The question is which biaxial strain in the (001) plane brings the band gap of Al2GaInN4 (Cm) to 1.761 eV, within 0.004 eV. Each run uses PBE in VASP 6.6.1. Runs can be made at -1.6, -0.8, 0, +0.8 and +1.6 % and at no other settings.

Run one: +1.6 %, with 1.733 eV. The first run sat at the edge of the settings and fell short. Only one side is left to try. +0.8 % comes next and yields 1.761 eV. The result lies within tolerance, and the search is complete after two runs.